We search 10 crystals of three elements for one with a formation energy of -0.58 eV/atom, within 0.08 eV/atom. One candidate at a time is calculated with LDA in SIESTA. The following table gives the mean nearest-neighbour distance of the candidates, taken from earlier calculations.

```
candidate,mean nearest-neighbour distance (Å)
ZrSiO4 (R-3m),1.9464
ZrTa3Si4 (Pm),2.4999
Mn2AuPd (Heusler),2.6666
PdReTe4 (P-3m1),2.6835
Pb2SeO (P-4m2),2.7350
Al2CoIr (Heusler),2.5069
Si3Ge3N8 (R-3m),1.8325
TiMoN2 (Pmm2),2.1225
Ge6SnPb (P3m1),2.5367
Si4GeSn (C222_1),2.4126
```

The choice is guided by earlier results for crystals of three elements. In these, the crystals with a larger mean nearest-neighbour distance mostly also have a higher formation energy. The first calculation is for PdReTe4 and gives 0.11 eV/atom. The result is above the target. The next choice is a crystal with a smaller mean nearest-neighbour distance: ZrTa3Si4, at 2.4999 Å. It gives -0.61 eV/atom. The result lies within the tolerance around the target, which makes this crystal the answer to the search.